In this section I look among 12 crystals that contain selenium for one whose formation energy is −0.4197 eV/atom, to within 0.0300 eV/atom. Each candidate was calculated in turn with PBE, using GPAW 26.7.0. The table below gives the mean atomic mass of every candidate, which was known before the search began.

| candidate | structure | mean atomic mass (u) |
|---|---|---|
| Mg2Zn2SeS3 | Amm2 | 44.32 |
| Zn2SeS | P6_3mc | 60.45 |
| Pb5Te4Se | C2/m | 162.54 |
| Ge2SnSe3 | Cm | 83.48 |
| ZnCdSe2 | P-4m2 | 83.93 |
| CdSnTeSe | C2 | 109.42 |
| Zn2HgSe2S | I-4m2 | 86.89 |
| MgZn2Se2S | P-3m1 | 57.51 |
| Ga2Se2S | P1 | 65.89 |
| Mg6Te2SeS3 | P31m | 48.02 |
| Zn2Hg2SeS3 | Pm | 88.39 |
| Cd2Hg2TeSeS2 | Pm | 112.09 |

Earlier results for crystals that contain selenium show that those with a higher mean atomic mass mostly have a higher formation energy. I use this to guide the choice of the next candidate. For Zn2HgSe2S, the first candidate, I obtain −0.5589 eV/atom. Too low. The next choice is therefore CdSnTeSe, with a higher mean atomic mass of 109.42 u. Its result is −0.3481 eV/atom. Since the value exceeds the target, the next candidate should have a lower mean atomic mass. I chose Zn2Hg2SeS3 (88.39 u) and obtained −0.4448 eV/atom. I stop here, since this crystal meets the target of −0.4197 eV/atom.